Among 13 crystals that contain copper, we look for one whose band gap comes to 2.08 eV, with a tolerance of 0.08 eV. We compute the band gap candidate by candidate, using HSE06 in the unnamed code.

Each candidate's mean nearest-neighbour distance is known from earlier calculations. The values are as follows.

| candidate | structure | mean nearest-neighbour distance (Å) |
|---|---|---|
| BaSrCuO3 | Pmmm | 2.1698 |
| Cu3Si | I4/mmm | 2.5655 |
| Al2Ni5Cu | I4/mmm | 2.4848 |
| Al7Cu | Cmmm | 2.7810 |
| MnCuAgSiTe4 | I-4 | 2.6049 |
| Zr3Al3Cu2Pd | P-62m | 2.6126 |
| Cu8SeO3 | F-43m | 1.9061 |
| ZnCu2GeSe4 | I-42m | 2.4128 |
| Al2GaCu3S6 | C2/m | 2.2194 |
| TiAlCu2 | P4/mmm | 2.5970 |
| AlGaCu2Te2Se2 | C2 | 2.4833 |
| Cu3As | ReO3 type | 2.2967 |
| Ga2CuPSeS | C222_1 | 2.3428 |

Earlier results show a trend for crystals that contain copper. When their mean nearest-neighbour distance is larger, their band gap is mostly smaller, so I let this guide the choice. Our first calculation treats Cu3As and gives a band gap of 1.72 eV. With the result below the target, we turn to a smaller mean nearest-neighbour distance. The candidate Al2GaCu3S6 has a mean nearest-neighbour distance of 2.2194 Å and gives 2.13 eV. The result falls within the tolerance, so this is the crystal the search is after.